The question is which of 13 crystals that contain gallium has a band gap of 1.43 eV, within 0.10 eV. We calculate the band gap with r2SCAN in VASP, one candidate at a time.

So before starting, here is the formation energy of each candidate, as found in earlier calculations.

| candidate | structure | formation energy (eV/atom) |
|---|---|---|
| MgGaAu2 | P6_3/mmc | −0.45 |
| GaIn6As2P5 | I4mm | −0.08 |
| AlGa3Sb3P | R3m | −0.27 |
| Al3Ga2AsP4 | Imm2 | −0.63 |
| AlGaB2N4 | Amm2 | −0.92 |
| Li2GaInS4 | I-4 | −1.18 |
| Ga2InP3 | Cmc2_1 | −0.44 |
| Al2GaTe3 | C2/m | −0.25 |
| GaH2F | P4/mmm | −0.77 |
| Al3Ga3PN5 | P3m1 | −0.88 |
| Ga2SbAs | R3m | −0.31 |
| Sc2GaIn2N5 | R-3m | −0.87 |
| AlGa2N3 | C2/m | −0.62 |

Earlier results for crystals that contain gallium show that those with a higher formation energy mostly have a smaller band gap. That gives us a way to choose the next candidate.

First we calculate AlGaB2N4. The result is 3.67 eV. The value is above the target, so we move to Ga2SbAs, with its higher formation energy of −0.31 eV/atom. It gives 0.00 eV. Fitting a straight line through the last two results gives a formation energy near −0.55 eV/atom. We pick AlGa2N3, at −0.62 eV/atom, the nearest one left, and get 1.48 eV. Since the result is within the tolerance of the target value, this is the crystal we wanted.